## Worked example: which of the crystals that contain caesium has the wanted minimum direct gap

There are 13 candidates, all of them crystals that contain caesium. We want one with a minimum direct gap of 6.3 eV, accurate to 0.2 eV. The calculations use r2SCAN, run in GPAW. The geometries used here come from an earlier relaxation with PBE.

The following table lists the mean atomic mass of each candidate, which is known beforehand.

| candidate | structure | mean atomic mass (u) |
|---|---|---|
| CsRbSiF6 | F-43m | 40 |
| CsGeI2Br | Pmmm | 108 |
| Cs2SnPbCl6 | P4/mmm | 80 |
| Cs2CdHgCl6 | Fm-3m | 79 |
| Cs2NaLaCl6 | Fm-3m | 64 |
| Cs2NaBiF6 | Fm-3m | 61 |
| CsTlHBr | P4mm | 105 |
| CsNaF2 | R-3m | 48 |
| CsScTeSe | Pmm2 | 96 |
| Cs2NaInCl6 | Fm-3m | 62 |
| CsTlBrCl | P4mm | 113 |
| Cs4RbF5 | C2/m | 71 |
| CsKAu2 | P4/mmm | 141 |

We can use a trend found in earlier results for crystals that contain caesium. In these crystals, the minimum direct gap is mostly smaller where the mean atomic mass is higher. That guides our choice.

The search begins with Cs2NaBiF6, which gives 5.6 eV. We are below the target. We therefore move to a lower mean atomic mass. The candidate CsNaF2 has 48 u and gives 6.3 eV. This lies within the tolerance. The search therefore stops at this crystal.